## A search among crystals that contain zinc for a chosen formation energy

Calculations in GPAW 26.7.0 with r2SCAN give the formation energy of one candidate at a time. The search covers 10 crystals that contain zinc. The target is -0.297 eV/atom, within 0.070 eV/atom.

Below is the mean nearest-neighbour distance of each candidate, taken from earlier calculations.

```
candidate    structure  mean nearest-neighbour distance (Å)
TiZnAg2        Heusler                                2.756
ZnS          NiAs type                                2.540
ZnCdSeS         Pmc2_1                                2.430
MgZn2Se3          Imm2                                2.467
MgZn3O4             Pm                                1.967
Zn2CdHgS4         P3m1                                2.404
ZnAl2GeO6        P-6m2                                1.848
ZnCu2PbS4       Pmn2_1                                2.339
ZnPbS2            P3m1                                2.457
ZnCu2SnSe3S         P1                                2.367
```

Earlier results for crystals that contain zinc show a trend. Those with a larger mean nearest-neighbour distance mostly have a higher formation energy. This guides the choice.

1. The first candidate is ZnPbS2. Its formation energy comes out at -0.675 eV/atom.
2. Below target, so the search turns to a larger mean nearest-neighbour distance. ZnS has 2.540 Å and gives -0.660 eV/atom.
3. That is too low. So a crystal with a larger mean nearest-neighbour distance comes next: TiZnAg2, whose mean nearest-neighbour distance is 2.756 Å. It gives 0.013 eV/atom.

The search ends here without a match. From the results so far and the rule behind the search, the wanted crystal should have a mean nearest-neighbour distance between 2.540 Å and 2.756 Å. None of the untried candidates falls in that range. The closest result came from TiZnAg2, at 0.013 eV/atom.